We look for the pressure that brings the density of Li6AlIn5 (P3m1) to 5.6 g/cm³ (tolerance 0.1 g/cm³), calculating with PET-OMAD-S in UPET. The calculations can be run at 0, 2.5, 5 and 10 GPa and at no other settings.

We start at 0 GPa and obtain 4.7 g/cm³. The current result is too low, and pressure raises the density. The search therefore moves to 5 GPa and obtains 5.3 g/cm³. The direction was right, the step too short. At 10 GPa, further on, the result is 5.6 g/cm³. This meets the target of 5.6 g/cm³ within tolerance, and the search ends after three runs in total.